For NaAgBrCl (R3m), the maximum zone-centre phonon frequency without LO shift is to reach 168.7 cm⁻¹, within 0.7 cm⁻¹. The biaxial strain in the (0001) plane needed for this is found with PBE+D3 calculations in SIESTA 5.4.2. Values can be obtained at 0, +1, +2 and +3 %, but not in between.

A first run is made at 0 %. The result is 175.2 cm⁻¹.

Too high a result at the end of the range leaves only one direction open. The first run gave such a result. The next run therefore uses +1 %. It yields 169.2 cm⁻¹.

This meets the target of 168.7 cm⁻¹ within the tolerance. The search is complete.